To locate the shear strain between [001] and [100] that brings the mean nearest-neighbour distance of FeCo6Pt (P4/mmm) to 2.4383 Å (tolerance 0.0030 Å), we carried out a series of PBEsol calculations with VASP. Calculations are available only at the following settings: 0, +1.8, +3.6 and +5.4 %.

We began at 0 %, which yields 2.4771 Å. The first run used the extreme setting and returned a value that was too high. This left settings on a single side of it, of which +1.8 % was tried next. The result was 2.4582 Å.

From a linear estimate based on the last two runs, the target should be reached near +3.7 %. The run at +3.6 %, the nearest available setting, gives 2.4391 Å. This lies within the tolerance of the target value, and the search therefore stops here.